### Finding the biaxial strain in the (001) plane that gives Al2Pt (I4/mmm) a chosen mean nearest-neighbour distance

This section searches for the biaxial strain in the (001) plane that brings the mean nearest-neighbour distance of Al2Pt (I4/mmm) to 2.6197 Å, to within 0.0008 Å, using PBE calculations in the unnamed plane-wave code. Calculations can be run only at the settings -3, -2, -1 and 0 %, so the answer has to be taken from among these values.

The search starts at 0 %, with a result of 2.6016 Å. The search began at the edge of the available settings, where the result came out too low. This leaves one direction open, and the run with -2 % gives 2.6199 Å. This is within the tolerance of the target, so the search ends after two runs.